Candidates among sheets that contain niobium with a prescribed work function

We sought, among 11 sheets that contain niobium, one with a work function of 5.60 eV, within 0.06 eV. The work function was calculated for one candidate at a time, using PBE+D3(BJ) in GPAW 26.7.0.

Below, the candidates are listed together with their mean nearest-neighbour distance, taken from earlier calculations.

| candidate | form | mean nearest-neighbour distance (Å) |
|---|---|---|
| NbSeS | 4 layers | 2.5105 |
| NbMo2S6 | single layer | 2.4140 |
| Nb3Br8 | 3 layers | 2.6215 |
| Nb4FeSe8 | single layer | 2.4997 |
| NbBiCl | 2 layers | 2.6955 |
| NbGaSe2S2 | single layer | 2.4361 |
| TaNbO4 | single layer | 2.0255 |
| Nb2CS2 | 2 layers | 2.3257 |
| YNbSe4 | 2 layers | 2.6257 |
| NbWTe4 | 4 layers | 2.7549 |
| NbSbTe4 | 2 layers | 2.8745 |

Guided by earlier results for sheets that contain niobium, candidates were chosen on the basis that a larger mean nearest-neighbour distance mostly goes with a smaller work function among them. We began with Nb3Br8, whose work function comes out as 4.40 eV. The result falls short of the target. Moving to a smaller mean nearest-neighbour distance, we calculated Nb2CS2 (2.3257 Å) and obtained 5.61 eV. Accordingly, this is the crystal being sought, found after two runs.